Using PBEsol in GPAW, the maximum zone-centre phonon frequency without LO shift of NaBr (rock salt) is calculated at several values of the pressure until it comes to 158.8 cm⁻¹, within 1.0 cm⁻¹. The calculations are limited to 0, 0.5, 1, 1.5 and 2 GPa, and no other settings are possible.

A first calculation at 0 GPa gives 136.3 cm⁻¹.

Next run: 1 GPa, which gives 151.5 cm⁻¹. It was chosen because the first run used a setting at one end of the range and gave too low a value, so all remaining candidates lie on one side.

A linear estimate through the two latest runs points to about 1.48 GPa. Taking the nearest setting, 1.5 GPa, we obtain 158.3 cm⁻¹.

Since this lies within the tolerance, the setting is accepted and the search ends.